# Search for the pressure that yields a target lattice parameter a in ZrRuSi (P-62m)

A target lattice parameter a of 6.725 Å for ZrRuSi (P-62m), within 0.005 Å, is approached by varying the pressure, with each run computed using MACE-MPA-0 in MACE 0.3.16. Calculations were restricted to 0, 3, 6 and 12 GPa.

A value of 6.775 Å results from the initial calculation at 0 GPa. Because pressure usually shortens the lattice parameters and the current value was too high, 3 GPa was chosen for the next run, giving 6.748 Å. The target is estimated at roughly 5.6 GPa by a straight line through the last two points. The calculation is performed at the nearest available setting, 6 GPa, giving 6.722 Å. The result falls within the tolerance, and the search was terminated at this point.

All runs described above are listed in the table below in the order in which they were performed.

| pressure (GPa) | a (Å) |
|---|---|
| 0 | 6.775 |
| 3 | 6.748 |
| 6 | 6.722 |